Our goal: tune the strain along [0001] under uniaxial stress until the volume per atom of Si3Ge5Sn2 (R3m) comes to 24.18 Å³, to within 0.02 Å³. Each run is a PET-OMAD-S calculation done in UPET 0.3.1. Keep in mind that runs are possible only at -1.5, -0.75, 0, +0.75 and +1.5 %, and at no other setting.

The first run is at 0 %, and it gives 23.98 Å³.
The value so far is too low. We know that stretching a crystal usually gives it more volume, so the next setting should be on the side this points to. That is +1.5 %, and it gives 24.18 Å³.
This is close enough to 24.18 Å³, and we can stop after two runs.